Among 12 crystals of space group C2/m, the search looks for one with an effective hole mass of 0.61 mₑ, within 0.06 mₑ. Each candidate is calculated separately with PBEsol in VASP 6.6.1.

The table below collects the band gap of all candidates, as obtained in earlier calculations.

| candidate | band gap (eV) |
|---|---|
| MgHfO3 | 4.282 |
| NaLiY2Se4 | 1.600 |
| InBiO3 | 1.591 |
| HfSn3O8 | 1.892 |
| Cs3I2Br | 3.819 |
| AgSbO2 | 1.627 |
| LuY5Ta2O14 | 3.407 |
| WSn2O5 | 2.017 |
| YSc3Al2N6 | 0.385 |
| MgZn3W4N8 | 0.346 |
| HfTiSn2O8 | 1.987 |
| Y2ScAlGa4N8 | 1.307 |

The choice of candidate follows a trend from earlier results for crystals of space group C2/m: where the band gap is larger, the effective hole mass is mostly larger as well.

1. Calculation of YSc3Al2N6 comes first and gives 0.35 mₑ.
2. The result lies below the target. Next is Y2ScAlGa4N8, whose band gap of 1.307 eV is larger, and the calculation gives 0.59 mₑ.

The result is close enough to the target, and the search stops at this crystal.